Sought: one of 11 crystals of space group Cc that contain nitrogen with a band gap of 4.2 eV, within 0.1 eV. Candidates are calculated one at a time with HSE06@PBE in GPAW 26.7.0. Structures were relaxed beforehand with PBEsol.

The mean atomic mass of each candidate is already known:

```
candidate  mean atomic mass (u)
Si3Ge3N8                   29.6
Ga3AlN4                    36.5
Zn3AlGaN4                  38.8
Ge2N2O                     37.9
HfSi2N4                    41.5
Zn3GaBN4                   37.0
GaAl3N4                    25.8
SiGeN2O                    28.9
SiGeSnN4                   39.4
SiGe5N8                    35.9
Si5GeN8                    23.2
```

Earlier results for crystals of space group Cc that contain nitrogen show that a higher mean atomic mass mostly goes with a smaller band gap. This guides the choice of candidates. First candidate: SiGeN2O. Its band gap comes out as 5.4 eV. Too high. Next is a crystal with a higher mean atomic mass: SiGe5N8, at 35.9 u. It gives 4.2 eV. This is within the tolerance, and the search stops at this crystal after two runs.